We search for the biaxial strain in the (100) plane that brings the band gap of Ca4HfN4 (P-1) to 1.212 eV, allowing 0.007 eV, using PBEsol in SIESTA. Before these calculations, all structures were relaxed with a different method, r2SCAN. Calculations can be done at -2, -1, 0, +1 and +2 % only, which sets the resolution of the answer.

We start at 0 % and obtain 1.235 eV. The first value is too high, and one point gives no direction. The run at -1 % returns 1.270 eV. A straight line through the last two runs reaches the target at about +0.7 %. The nearest available setting is +1 %, which gives 1.200 eV. Neither 0 % nor +1 % meets the tolerance, although the target of 1.212 eV lies between their results and the two settings are neighbours. The closest result is 1.200 eV, from +1 %. Drawing a straight line between both results gives about +0.7 % for the target.